We seek the share of Se replaced by S that brings the refractive index of Ga2TeSe2 (I4_1md) to 2.625. The tolerance is 0.006. Calculations use PBEsol in the unnamed plane-wave code. Calculations are available only at 0, 25, 50, 75 and 100 %.

The first run, at 100 %, gives 2.611. The search began at an end of the available settings. That result falls short of the target. The next candidate is 50 %, on the only side left. It yields 2.673. Since the target lies between the runs at 50 % and 100 %, we choose 75 %. It gives 2.643. No setting meets the tolerance. The target of 2.625 lies between the results for 75 % and 100 %, two neighbouring settings. The closer one is 100 %, with 2.611. A straight line between the two results reaches the target near 89 %.

The table below lists all runs in the order in which they were made.

| share replaced (%) | long-wavelength refractive index |
|---|---|
| 100 | 2.611 |
| 50 | 2.673 |
| 75 | 2.643 |